### Target maximum gap near the Fermi level in lithium-doped crystals that contain oxygen

We search 9 lithium-doped crystals that contain oxygen for a maximum gap near the Fermi level of 1.66 eV, within 0.07 eV. One candidate is calculated at a time, with PBEsol in Quantum ESPRESSO 7.5.

Earlier calculations provide the distance to the site's neighbours for all candidates, as listed here.

```
candidate,crystal structure,defect,mean distance to neighbours (Å)
MnCuO2,P-1,"Li-doped, cell of 32 atoms",1.8222
InGaZnO4,R3m,"Li-doped, cell of 28 atoms",2.0147
MgO2,R-3m,"Li-doped, cell of 24 atoms",2.1047
Na2Ta4O11,R-3c,"Li-doped, cell of 34 atoms",2.5413
MgH2O2,–,"Li-doped, sheet, cell of 35 atoms",2.1469
Mg3ZnO4,Pm-3m,"Li-doped, cell of 32 atoms",2.1486
MgZnO2,P4/mmm,"Li-doped, −1.5% biaxial strain in the (001) plane, cell of 32 atoms",2.1318
BaNaSrClO6,F-43m,"Li-doped, cell of 40 atoms",2.2075
MgZn2O3,P3m1,"Li-doped, cell of 36 atoms",1.9777
```

In earlier results for lithium-doped crystals that contain oxygen, the distance to the site's neighbours and the maximum gap near the Fermi level mostly rise together. A larger distance to the site's neighbours points to a larger maximum gap near the Fermi level. This guides the search. The first candidate is Li-doped Mg3ZnO4. Its maximum gap near the Fermi level comes out as 3.28 eV. Above the target, so we move to a smaller distance to the site's neighbours. Li-doped MnCuO2 has 1.8222 Å and gives 0.46 eV. A straight line through the last two results points to a distance to the site's neighbours of about 1.9611 Å. So Li-doped MgZn2O3, with 1.9777 Å, is next. This gives 1.42 eV. The last two results give a linear estimate: a distance to the site's neighbours of about 2.0166 Å. Of the candidates left, Li-doped InGaZnO4 is closest, at 2.0147 Å. It gives 1.67 eV. The search is complete. This is the crystal it was looking for.